Using PW91 in ABINIT, we look for the biaxial strain in the (0001) plane at which AlAgTe2 (P-3m1) reaches a density of 6.47 g/cm³, allowing 0.01 g/cm³ either way. Only a fixed set of settings is available for runs, namely -1.5, 0, +1.5 and +3 %.

The first result, at 0 %, is 6.37 g/cm³. We know that stretching a crystal usually lowers its density. With the current value too low, that points toward -1.5 %, which comes out at 6.47 g/cm³. The target of 6.47 g/cm³ is met within the tolerance, and the search ends here.